**The share of Sc replaced by Ga at which Sc3AlN4 (C2/m) attains a specified lattice parameter c**

This brief records a search for the share of Sc replaced by Ga that brings the lattice parameter c of Sc3AlN4 (C2/m) to 5.365 Å, to within 0.010 Å, using PBE as implemented in VASP. Calculations are available only at the following settings: 0, 33.3, 66.7 and 100 %.

The run at 100 % returns 5.176 Å. An extreme setting was used for the first run, and the resulting value fell short of the target. The remaining settings all lie on one side of it. Of these, 33.3 % came next and gave 5.360 Å. This meets the target within the tolerance. The search concludes after two runs.